### Finding the biaxial strain in the (0001) plane for a set maximum zone-centre phonon frequency without LO shift in Si4SnC5 (P3m1)

The search varies the biaxial strain in the (0001) plane until the maximum zone-centre phonon frequency without LO shift of Si4SnC5 (P3m1) matches 900 cm⁻¹ within 1 cm⁻¹, using PBEsol in VASP. Only the settings -0.8, 0, +0.8 and +1.6 % are available for this search.

The search begins at -0.8 %, which yields 924 cm⁻¹. The first result, from a setting at the end of the range, lies above the target. The remaining settings all lie on one side, and the search picks 0 % from them. This run returns 915 cm⁻¹. The last two runs, joined by a straight line, point to about +1.33 %. The search takes +1.6 %, the nearest available, and obtains 900 cm⁻¹. With this result inside the tolerance, the search concludes after three runs.

The runs above are summarized in the next table, in the order in which they took place.

```
strain (%)	max. phonon at Γ, no LO shift (cm⁻¹)
-0.8	924
0	915
1.6	900
```